Calculations with rev-vdW-DF2 in VASP 6.6.1 were used to determine the biaxial strain in the (001) plane at which FeCoTeSe (Pmm2) attains a Fermi velocity of 2.98 ×10⁵ m/s, within 0.02 ×10⁵ m/s. Within this study, runs can be made at -2.25, -1.5, -0.75 and 0 % and at no other setting.

We started at −0.75 %, which gives 3.11 ×10⁵ m/s. The value exceeds the target, and with a single run the direction is unknown. At 0 %, a second calculation gives 3.23 ×10⁵ m/s.

A straight line through the last two runs reaches the target at about −1.56 %. The nearest available setting, −1.5 %, gives 2.98 ×10⁵ m/s. This lies within the tolerance, and the search for 2.98 ×10⁵ m/s ended after three runs.